For Sr2TiNbO6 (P4/mmm), the task is to locate the biaxial strain in the (001) plane that gives a volume per atom of 12.31 Å³, with a tolerance of 0.02 Å³. The runs are done with PBEsol in Quantum ESPRESSO 7.5. We cannot choose the setting freely, because runs are possible only at -1, -0.5, 0, +0.5 and +1 %.

Our first run is at 0 %. It gives 12.41 Å³.

As stretching a crystal usually gives it more volume, and the present value is too high, the search moves towards -0.5 %. With this setting we obtain 12.32 Å³.

Since this lies within the tolerance, no further runs are needed. In total the search took two runs.